We want the share of Se replaced by Te at which PdSeS (Pca2_1) has a lattice parameter b of 5.70 Å, to within 0.01 Å. To find it we run PBEsol in VASP at several settings. Calculations can be done at 0, 25, 50, 75 and 100 %, and at no other setting.

A first calculation at 75 % yields 5.88 Å. Above target. To learn which way the value moves, we run at 25 % as well and obtain 5.76 Å.

A straight line through the last two runs reaches the target at about 0 %. The nearest setting we can use is 0 %, and it gives 5.70 Å. This is close enough to the target of 5.70 Å, and the search stops after three runs.